This search concerns TiVSiGe (Pm) and its in-plane stress. The target is -1.0 GPa, with a tolerance of 0.2 GPa. The setting to vary is the biaxial strain in the (010) plane, and the runs use LDA in CP2K. The available settings are limited to -1.6, -0.8, +0.8 and +1.6 %.

A first calculation at +0.8 % yields 1.2 GPa. The current value is too high. From physics, more stretching needs more tensile stress. The search therefore moves to -0.8 %. This run gives -1.1 GPa. That meets the target of -1.0 GPa. No further runs are needed.